Among 11 crystals that contain phosphorus, one with an estimated Vickers hardness of 7.0 GPa (tolerance 0.1 GPa) is sought. Candidates are calculated one by one using PBEsol in the unnamed plane-wave code. For each candidate, the bulk modulus from earlier calculations is as follows.

| candidate | structure | bulk modulus (GPa) |
|---|---|---|
| AlIn3Sb3P | R3m | 49.43 |
| GaIn4P5 | R3m | 69.06 |
| Al4SbAs2P | Cm | 69.30 |
| GaInAsP | Pm | 67.89 |
| Al2B4Sb2As3P | Cm | 98.51 |
| Ga3SbAsP | Cm | 66.70 |
| Al3As2P | Imm2 | 76.93 |
| Al6As5P | Cm | 74.55 |
| AlGa5As5P | P3m1 | 72.05 |
| AlGa5As3PN2 | Pm | 90.82 |
| Al5GaAs3P3 | Cm | 78.65 |

Earlier results for crystals that contain phosphorus show that those with a higher bulk modulus mostly have a higher estimated Vickers hardness. This guides the choice of candidates.

Starting with Ga3SbAsP, the calculated estimated Vickers hardness is 6.2 GPa. The result is too low. AlGa5As5P, with a higher bulk modulus (72.05 GPa), follows and gives 6.5 GPa. Fitting a straight line to the last two results gives a bulk modulus near 80.97 GPa. Al5GaAs3P3, with 78.65 GPa, is closest among those left and returns 6.5 GPa. Too low. Moving to a higher bulk modulus, AlGa5As3PN2 (90.82 GPa) is calculated and yields 7.1 GPa. This is the crystal that was looked for, and the search ends.